We search for the biaxial strain in the (100) plane that brings the volume per atom of ThRh2Si2 (I4/mmm) to 16.517 Å³. The tolerance is 0.030 Å³. All runs use PBEsol in the unnamed code. Runs are possible only at -1.2, 0, +1.2 and +2.4 %.

A run at 0 % comes first. It gives 16.716 Å³. The value so far is too high. We know that stretching a crystal usually gives it more volume. This points to −1.2 % as the next setting. It gives 16.500 Å³. The tolerance is met, so the search ends. It took two runs in total.